A search for surface energy among films with (10-10) faces

The aim is to find, among 9 films with (10-10) faces, one with a surface energy of 0.4 J/m², give or take 0.1 J/m². Candidates are calculated one by one with MACE-MPA-0+D3(BJ) in MACE.

Here is the mean nearest-neighbour distance for each candidate, taken from earlier calculations.

| candidate | crystal structure | film | mean nearest-neighbour distance (Å) |
|---|---|---|---|
| LaCuO2(10-10) | R-3m | 6.7 Å | 1.899 |
| Mg5ZnO6(10-10) | P31m | 14.9 Å | 1.952 |
| Al3GaIn2N6(10-10) | P31m | 9.9 Å | 1.911 |
| AlInO3(10-10) | P6_3/mmc | 11.3 Å | 1.920 |
| GaInO3(10-10) | P6_3/mmc | 8.6 Å | 1.982 |
| InP(10-10) | wurtzite | 10.9 Å | 2.526 |
| MgZnCdTe3(10-10) | P6_3mc | 3.9 Å | 2.686 |
| Al3In3Sb2AsP3(10-10) | P31m | 12.6 Å | 2.478 |
| ScAl2Ga3N6(10-10) | P31m | 4.8 Å | 1.862 |

For films with (10-10) faces, earlier data suggest the mean nearest-neighbour distance and the surface energy mostly move in opposite directions: a larger mean nearest-neighbour distance usually means a lower surface energy. This steers the search.

We start with GaInO3(10-10). Its surface energy comes out at 1.1 J/m².

That is too high, so a crystal with a larger mean nearest-neighbour distance is next: Al3In3Sb2AsP3(10-10), whose mean nearest-neighbour distance is 2.478 Å. It gives 0.4 J/m².

That is a match, which ends the search after two runs.